# Determination of the biaxial strain in the (0001) plane at which ZnSiN2 (R-3m) attains a target band gap

The question addressed was at which biaxial strain in the (0001) plane the band gap of ZnSiN2 (R-3m) attains 2.543 eV, within 0.020 eV. It was answered by PBE calculations performed with Elk. The accessible settings are restricted to -3, -2, -1 and 0 %, and no runs are possible at any other value.

The search was started at 0 %. The result was 2.167 eV. A value below the target was obtained in the first run, which used a setting at one end of the range. The search is therefore continued on the one remaining side, with −2 %. The result is 2.440 eV. Drawing a straight line through the last two points yields about −2.8 % for the target. The next run was therefore performed at −3 %, giving 2.546 eV. The target of 2.543 eV is thus met within the tolerance, and the search is ended after three runs.